Selection of a crystal from point defects in crystals that contain nickel by its substitution energy

The question is which of 10 point defects in crystals that contain nickel has a substitution energy of −0.40 eV, within 0.08 eV. The substitution energy is calculated with PET-OMat-S in UPET, one candidate at a time. For each candidate, the change in volume per atom was calculated earlier. The table below collects these values.

<table>
<tr><th>candidate</th><th>crystal structure</th><th>defect</th><th>change in volume (%)</th></tr>
<tr><td>NiSi2</td><td>fluorite</td><td>Cu-doped, cell of 48 atoms</td><td>−0.650</td></tr>
<tr><td>Al2NiCu2Ag</td><td>P4mm</td><td>Au-doped, cell of 24 atoms</td><td>2.531</td></tr>
<tr><td>Ta6Ni16Si7</td><td>Fm-3m</td><td>Bi-doped, cell of 29 atoms</td><td>4.109</td></tr>
<tr><td>Sc6NiTe2</td><td>P-62m</td><td>Se-doped, cell of 27 atoms</td><td>−1.521</td></tr>
<tr><td>AlNiCu</td><td>I4mm</td><td>Ga-doped, cell of 27 atoms</td><td>0.297</td></tr>
<tr><td>Ni23B6</td><td>Fm-3m</td><td>Pd-doped, cell of 29 atoms</td><td>1.225</td></tr>
<tr><td>Be4NiSi</td><td>F-43m</td><td>Al-doped, cell of 24 atoms</td><td>4.953</td></tr>
<tr><td>Al3CoNiPt</td><td>C2/m</td><td>Au-doped, cell of 24 atoms</td><td>0.954</td></tr>
<tr><td>TiNiSi2</td><td>P4/mmm</td><td>V-doped, cell of 32 atoms</td><td>−0.792</td></tr>
<tr><td>Zr2Ni</td><td>I4/mcm</td><td>Au-doped, cell of 24 atoms</td><td>1.938</td></tr>
</table>

Guide for the search: earlier results for point defects in crystals that contain nickel. In these, the substitution energy is mostly higher where the change in volume per atom is larger. Run 1: Au-doped Al3CoNiPt. Result: 1.50 eV. Too high. The next pick is Se-doped Sc6NiTe2, whose change in volume per atom is smaller, at −1.521 %. It gives −0.40 eV. This is the crystal looked for. The search concludes.